## Required share of S replaced by Se for a given mean nearest-neighbour distance of NaCu4S4 (P-3m1)

Goal: find the share of S replaced by Se that brings the mean nearest-neighbour distance of NaCu4S4 (P-3m1) to 2.48 Å within 0.01 Å, using PET-OMat-S calculations in UPET. I can run the calculation at 0, 25, 50, 75 and 100 % and at no other setting.

My first setting was 75 %, which gives 2.43 Å.

The result lies below the target. To see which way the value moves, I made a second run at 100 %. It comes out at 2.48 Å.

That is within tolerance, so I stopped there.